Here the question is which of 15 crystals that contain aluminium reaches a minimum direct gap of 2.2 eV, within 0.2 eV. We answer it by calculating one candidate after another with SCAN+rVV10 in VASP 6.6.1. The table below collects the mean nearest-neighbour distance of every candidate, taken from earlier calculations.

| candidate | structure | mean nearest-neighbour distance (Å) |
|---|---|---|
| AlAgSe2 | R-3m | 2.474 |
| Al2GaP3 | Imm2 | 2.360 |
| YAl3O6 | R3 | 1.898 |
| AlN | rock salt | 2.012 |
| AlSiP | P3m1 | 2.328 |
| AlGaIn4N6 | P3m1 | 2.027 |
| Al3GaSb4 | P-43m | 2.658 |
| Al3CuAs2Te2 | P-4m2 | 2.490 |
| Al3CuAs2S2 | P-4m2 | 2.349 |
| AlAgO2 | R-3m | 1.957 |
| GaAl3As4 | P-43m | 2.450 |
| Al3AsP2 | P-4m2 | 2.384 |
| Al5GaSb6 | P-4m2 | 2.663 |
| Al5GaAs6 | P-4m2 | 2.451 |
| Al3CuAs2Se2 | P-4m2 | 2.421 |

Earlier results indicate that, within crystals that contain aluminium, the minimum direct gap is mostly smaller where the mean nearest-neighbour distance is larger. This trend guides the selection. The first candidate is Al5GaSb6, and its minimum direct gap is 1.1 eV. Too low, so we pick a crystal with a smaller mean nearest-neighbour distance. The choice is AlAgSe2, at 2.474 Å, which gives 1.7 eV. A straight line through the last two results puts the target at a mean nearest-neighbour distance of about 2.317 Å. Of the candidates left, AlSiP comes nearest with 2.328 Å, and it gives 2.3 eV. With this result, the search has found the crystal it looks for.